The question is at which pressure the lattice parameter c of Sc2TaNbO8 (Pnc2) reaches 12.195 Å, within 0.010 Å. I answered it with r2SCAN calculations in VASP. Only 0, 4, 8, 12 and 16 GPa are available as settings for the runs.

Starting at 16 GPa, the result is 11.952 Å. So far the value is too low. The next setting follows from the fact that pressure usually shortens the lattice parameters, which points to 8 GPa. Its result is 12.062 Å. A straight line through the last two runs reaches the target at about −1.7 GPa. The nearest available setting is 0 GPa, which gives 12.195 Å. The value is acceptably close to 12.195 Å, so no further runs are needed.